### Finding the biaxial strain in the (001) plane that gives AlIn2BN4 (I-4) a set band gap

Goal: a band gap of 1.86 eV ± 0.02 eV for AlIn2BN4 (I-4), by varying the biaxial strain in the (001) plane. Calculations: r2SCAN, the unnamed code. Runs can be made at -2, -1, 0, +1 and +2 % only.

At 0 %: 1.80 eV. Too low, and one run shows no direction, so a second run follows at -1 %: 1.87 eV. The target of 1.86 eV is met within the tolerance, and the search stops here. Exactly 1.86 eV would need about -0.86 %, by interpolation between runs.